### Screening of crystals of four elements for a target value of band gap

A crystal with a band gap of 1.86 eV, within a tolerance of 0.10 eV, is sought among 13 crystals of four elements. Calculations are performed one crystal at a time, with r2SCAN in VASP. The following values of formation energy were taken from earlier calculations on the candidates.

| candidate | structure | formation energy (eV/atom) |
|---|---|---|
| K4Mg3NiF12 | Im-3m | -3.369 |
| Ca2ZrHfO6 | P4/mmm | -3.520 |
| HfTi2SiO8 | C2/m | -3.317 |
| Ni3RuSi3Ge | R3 | -0.407 |
| Mg2Cd2TeS3 | Pmmm | -0.974 |
| Zr3TiSe2O6 | Pm | -2.982 |
| KNaNb2O6 | Pmma | -2.791 |
| LiAlPb2O6 | P-31m | -1.567 |
| Cd2HgTe2Se | I-4m2 | -0.487 |
| Mg2SiSnO6 | Cm | -2.556 |
| Sr2SiGeO6 | Pmma | -2.746 |
| Ba2CaSn3O9 | P-3m1 | -2.450 |
| GaCd2AuO4 | Aem2 | -1.080 |

Earlier results for crystals of four elements show that those with a higher formation energy mostly have a smaller band gap. This is used to guide the choice of candidates.

1. The search begins with Mg2Cd2TeS3, giving 0.00 eV.
2. As the last result is too low, Ba2CaSn3O9, with a lower formation energy (-2.450 eV/atom), was calculated next and gave 1.91 eV.

The value falls within the tolerance, so the search was stopped at this crystal.